Using GPAW with LDA, the search determines the strain along [11-20] under uniaxial stress at which the transverse strain of CdO (wurtzite) equals -1.0 %, within a tolerance of 0.1 %. The available settings are -2, -1, +1 and +2 %, and runs at any other setting are not possible.

A first calculation at +1 % yields -0.5 %.

The value obtained so far is too high. Because a crystal that is stretched in one direction usually shrinks across it, the search moves to +2 %, which gives -1.0 %.

The result is within the tolerance, so the workflow accepts it and stops the search.